Crystals of space group I4/mmm screened by density

The aim was to find which of 9 crystals of space group I4/mmm had a density of 8.8 g/cm³, within 0.1 g/cm³. The density was calculated for one candidate at a time with PBEsol in VASP 6.6.1. The mean atomic mass of every candidate was already known and is listed below.

```
candidate	mean atomic mass (u)
Ba8As4H2O	94
Li2MgNb2O7	28
Al2Cu	39
Nb3V2N5	45
MgGe2SeS2	52
InSn3	118
Na2SnBi5	151
Na5Sr2Bi3	92
SrPd2P2	72
```

Earlier results for crystals of space group I4/mmm showed that those with a higher mean atomic mass mostly had a higher density. This guided the choice of candidates.

The search began with MgGe2SeS2, whose density came out as 4.4 g/cm³. Since the value was too low, Na2SnBi5 was calculated next, as its mean atomic mass of 151 u was higher. The result was 8.8 g/cm³. This crystal met the target of 8.8 g/cm³ and was therefore the one sought.